The task here is to find the biaxial strain in the (11-20) plane at which the density of InN (wurtzite) comes to 6.939 g/cm³, within 0.007 g/cm³. We answer it by calculation with PBEsol in VASP 6.6.1. For this question the available settings are -1, -0.5, 0, +0.5 and +1 %, and the answer must be drawn from among them.

The search starts at 0 %, where the calculation gives 6.901 g/cm³. It helps here to recall that stretching a crystal usually lowers its density. The value obtained so far is too low, so the next run uses −0.5 %, on the side this indicates, and yields 6.938 g/cm³. This lies within the tolerance of the target, so the search ends after two runs.